# In-plane stress of ZrNbP (Pnma) as a function of biaxial strain in the (001) plane

This entry determines the biaxial strain in the (001) plane at which the in-plane stress of ZrNbP (Pnma) reaches −4.638 GPa, within 0.900 GPa, using PBEsol calculations in GPAW. The data cover the settings -2.4, -1.2, +1.2 and +2.4 % and no others.

The first run, at −2.4 %, gives −10.368 GPa. Given that more stretching needs more tensile stress, and that the present result is too low, the search continues with −1.2 %. The value there is −4.936 GPa. That result meets the target of −4.638 GPa within the tolerance, so no further runs are needed.